Selecting a crystal with a target volume per atom from crystals of space group I4/mmm that contain sulfur

From 11 crystals of space group I4/mmm that contain sulfur, a crystal with a volume per atom of 28.1 Å³, within 0.5 Å³, was sought. Each candidate was calculated individually with PBE in the unnamed plane-wave code.

The following table gives the mean atomic mass of each candidate, which was available beforehand.

```
candidate,mean atomic mass (u)
RbS3,45
MgCd2SO2,52
MgTl2S2,99
La2S,103
Y3S,75
Mg3CdS4,39
HgS2,88
Cd2S,86
MgNi2S3,40
Mg4SiS2,27
Sn2SeS3,69
```

The choice was guided by earlier results for crystals of space group I4/mmm that contain sulfur, in which a higher mean atomic mass mostly went with a larger volume per atom.

For MgNi2S3, the first crystal calculated, the result was 14.7 Å³.

The next candidate, La2S, was chosen for its higher mean atomic mass of 103 u, because the previous value was too low. It gave 28.4 Å³.

This matched the target of 28.1 Å³ within the tolerance, so this crystal was the one being looked for.